Runs with PBEsol in SIESTA are used to find the biaxial strain in the (001) plane that brings the density of ZrTiGe (Cmcm) to 6.32 g/cm³, within 0.02 g/cm³. Calculations are available only at -2.4, -1.2, 0, +1.2 and +2.4 %.

The first result, at 0 %, is 6.51 g/cm³. +2.4 % comes next and gives 6.31 g/cm³. It was chosen because the value so far is too high and stretching a crystal usually lowers its density. The result is within the tolerance, and no further run is needed. Interpolating between the runs gives about +2.28 % for exactly 6.32 g/cm³.